At what share of Br replaced by Cl does the lattice parameter a of MgZnBr4 (single layer) reach 3.761 Å, to within 0.007 Å? This question is addressed here by calculations with PBEsol in the unnamed plane-wave code. The set of settings at which calculations were possible is limited to 0, 12.5, 75 and 100 %.

The search begins at 12.5 %, where the value obtained is 3.743 Å. This falls below the target. A second calculation, at 75 %, is needed to determine the direction of change, and it gives 3.609 Å.

A straight line through the last two results reaches the target at about 4 %. The nearest available setting is 0 %, which gives 3.761 Å. The target is thus reached within the tolerance, and the search ends here.

The runs described above are collected in the following table, in the order in which they were carried out.

```
share replaced (%)  a (Å)
12.5                3.743
75                  3.609
0                   3.761
```